## Fermi velocity of In2CO (P4/mmm) as a function of biaxial strain in the (001) plane

At what biaxial strain in the (001) plane is the Fermi velocity of In2CO (P4/mmm) equal to 8.11 ×10⁵ m/s, within 0.05 ×10⁵ m/s? PBE calculations in GPAW 26.7.0 give the answer. The search is limited to -2, -1, 0, +1 and +2 %, as runs at other settings are not possible.

At 0 % the result is 7.90 ×10⁵ m/s. That is too low, and one run does not show which way to go. A second run at -2 % gives 8.37 ×10⁵ m/s. A straight line through the two latest runs points to about -0.9 %. The run at -1 %, closest to it, gives 8.13 ×10⁵ m/s. The result lies within the tolerance, so no further run is needed.